We search 11 crystals that contain rubidium for a maximum zone-centre phonon frequency without LO shift of 257.55 cm⁻¹, within 20.00 cm⁻¹. Each candidate is calculated in turn with MACE-MPA-0 in MACE.

The mean nearest-neighbour distance of each candidate is known from earlier calculations. The values are listed below.

\begin{tabular}{lr}
\hline
candidate & mean nearest-neighbour distance (Å) \\
\hline
CsRbICl (P4mm) & 3.43 \\
RbScHf2O6 (P4/mmm) & 2.13 \\
RbRu2BiO6 (P4/mmm) & 2.14 \\
RbScCdN2 (P-4m2) & 2.42 \\
RbKCd2O3 (R-3m) & 2.45 \\
RbBiSe2 (R-3m) & 3.12 \\
RbLiTe2 (P6\_3/mmc) & 3.11 \\
RbNaSe (Cmcm) & 3.00 \\
RbScNiN2 (P-4m2) & 2.27 \\
Rb6PbO5 (I4mm) & 2.54 \\
CsRbI2 (R-3m) & 3.77 \\
\hline
\end{tabular}

Earlier results for crystals that contain rubidium show that those with a larger mean nearest-neighbour distance mostly have a lower maximum zone-centre phonon frequency without LO shift. This guides the choice of candidate. The search begins with CsRbICl, which gives a maximum zone-centre phonon frequency without LO shift of 93.99 cm⁻¹. The value falls short of the target. A smaller mean nearest-neighbour distance is called for. RbLiTe2 has 3.11 Å and gives 198.81 cm⁻¹. A straight line through the last two results puts the target at a mean nearest-neighbour distance of about 2.93 Å. Of the crystals left, RbNaSe comes nearest, with 3.00 Å. It gives 249.43 cm⁻¹. This is the crystal that was looked for. The search took three runs.